At which biaxial strain in the (001) plane does the volume per atom of TiSiGe (F222) reach 14.96 Å³, within 0.03 Å³? Calculations with PBE in CP2K answer this. Calculations can be done for -1, -0.5, 0, +0.5 and +1 % and for no other setting.

At −0.5 %, the first run yields 15.08 Å³.

The current value is too high. The next setting follows from physics, because stretching a crystal usually gives it more volume. We choose −1 %. It yields 14.96 Å³. This is within the tolerance of the target, 14.96 Å³. The search ends here, after two runs.